## Finding the biaxial strain in its plane that gives HfSn2SeS5 (single layer) a chosen ionisation energy

Goal of this search: an ionisation energy of 5.88 eV for HfSn2SeS5 (single layer), with a tolerance of 0.02 eV. The setting varied is biaxial strain in its plane. Calculations use PBEsol in VASP 6.6.1. The choice of settings is fixed. Calculations can be done at -2.4, -1.2, 0, +1.2 and +2.4 %, and at no other values.

We start at 0 %. The result is 6.09 eV.

That is too high. One run does not show which way to go. So a second run follows at -2.4 %. It gives 5.87 eV.

It meets the tolerance. In total the search took two runs.